# Finding the share of O replaced by N that gives KLaTi2O6 (P4/mmm) a set lattice parameter c

Find, with r2SCAN in VASP, the share of O replaced by N that gives KLaTi2O6 (P4/mmm) a lattice parameter c of 7.8955 Å within 0.0040 Å. The calculations can be run at 0, 4.17, 8.33 and 16.67 % and at no other setting.

The run at 4.17 % comes out at 7.8637 Å. This is too low. To find the direction, a second run at 0 % gives 7.8396 Å. Drawing a straight line through the last two results gives roughly 9.7 %. The closest setting, 8.33 %, yields 7.8953 Å. This is within the tolerance of the target, so the search ends.